A search over crystals of space group I4/mmm that contain oxygen for a given formation energy

Calculations with r2SCAN in VASP are used to identify which of 9 crystals of space group I4/mmm that contain oxygen has a formation energy of -1.79 eV/atom, to within 0.05 eV/atom. They are done one candidate at a time. For each candidate, the volume per atom has already been calculated. These values are collected in the following table.

| candidate | volume per atom (Å³) |
|---|---|
| Sr4As2O | 27.57 |
| Sr4Bi2O | 31.72 |
| SrLi2Ta2O7 | 11.82 |
| Ba2SrCaZr4O12 | 14.49 |
| Ba4ZnCu2HgO8 | 17.89 |
| Sc2NiO4 | 10.82 |
| Nd2CuO4 | 13.17 |
| Mg6ZnO7 | 9.32 |
| Zr2Pb3O7 | 15.17 |

Among crystals of space group I4/mmm that contain oxygen, a larger volume per atom has mostly been found together with a higher formation energy in earlier results. The search makes use of this.

We begin with Nd2CuO4, which gives -2.80 eV/atom. This is too low, so a crystal with a larger volume per atom is chosen next: Sr4As2O, with a volume per atom of 27.57 Å³. It gives -1.87 eV/atom. A linear estimate from the last two results suggests a volume per atom of about 28.81 Å³. The closest remaining candidate is Sr4Bi2O, at 31.72 Å³, which yields -1.73 eV/atom. In total, three runs were carried out. Their results, like the rule used to choose candidates, indicate that the wanted crystal should have a volume per atom between 27.57 Å³ and 31.72 Å³. Since no untried candidate lies within these bounds, the search stops at this point. The nearest value obtained was -1.73 eV/atom, for Sr4Bi2O.